We look among 10 crystals of space group P3m1 that contain nitrogen for a Drude plasma energy of 5.212 eV, within 0.100 eV. The Drude plasma energy is computed for a single candidate at a time, using PBEsol in Quantum ESPRESSO.

Past calculations have worked out the volume per atom for each of these crystals. The table below collects them.

```
candidate  volume per atom (Å³)
TaRuCN                     10.5
Zr2VCN2                    10.9
HfNbCN                     11.2
NbMoN                      12.7
TiWN                       11.9
ZrHfCN                     12.1
Zr2NbCN2                   11.6
Zr2MoC2N                   11.6
ZrHf2CN2                   11.8
Zr2HfC2N                   12.3
```

Among crystals of space group P3m1 that contain nitrogen, a larger volume per atom mostly goes with a higher Drude plasma energy, according to earlier results. The search uses this to pick the next candidate.

First up is Zr2MoC2N, with a Drude plasma energy of 3.448 eV. That is too low. So the next crystal should have a larger volume per atom. We pick NbMoN, with 12.7 Å³. It gives 6.503 eV. A straight line through the last two results puts the target at a volume per atom of about 12.2 Å³. Of the crystals left, ZrHfCN comes closest, at 12.1 Å³. It gives 4.439 eV. A linear estimate puts the ideal volume per atom at about 12.3 Å³. Among those left, Zr2HfC2N is nearest with 12.3 Å³. It gives 5.214 eV. This is the crystal the search was looking for.